There are 13 crystals that contain oxygen to choose from. We want one with a bulk modulus of 172 GPa, give or take 6 GPa. Each candidate is calculated in turn with rigid-ion Morse in LAMMPS 22 Jul 2025. Earlier calculations give the volume per atom of each candidate. The table lists them.

| candidate | volume per atom (Å³) |
|---|---|
| Ti2Sn3O10 (P4_2/mnm) | 11.345 |
| Zr6SiGeO16 (C2) | 11.165 |
| SiGeSn2O8 (P-4m2) | 23.587 |
| Ba3Ti2SnO9 (P4/mmm) | 13.239 |
| TiNi2SnO6 (R3) | 10.814 |
| Mg2Zn2GeSn3O12 (R3) | 10.951 |
| Mg4ZnO5 (I4/m) | 9.432 |
| BaCaSn2O6 (Fm-3m) | 13.524 |
| BaSr2Ti3O9 (Cmmm) | 12.323 |
| SiGe3Sn4O16 (Immm) | 10.498 |
| SrCaSn2O6 (Fm-3m) | 13.208 |
| TiO2 (rutile) | 10.467 |
| BaMgMnO3 (Imm2) | 13.956 |

The choice follows a trend seen in earlier results for crystals that contain oxygen. In these crystals, the bulk modulus mostly falls as the volume per atom rises. A larger volume per atom usually means a lower bulk modulus. We start with Zr6SiGeO16. The result is 246 GPa. That is too high. So the next crystal should have a larger volume per atom. We pick BaMgMnO3, with 13.956 Å³. It gives 96 GPa. A linear estimate points to a volume per atom near 12.542 Å³. The nearest remaining candidate is BaSr2Ti3O9, with 12.323 Å³. Its result is 167 GPa. That is close enough to 172 GPa. The search among the crystals ends here.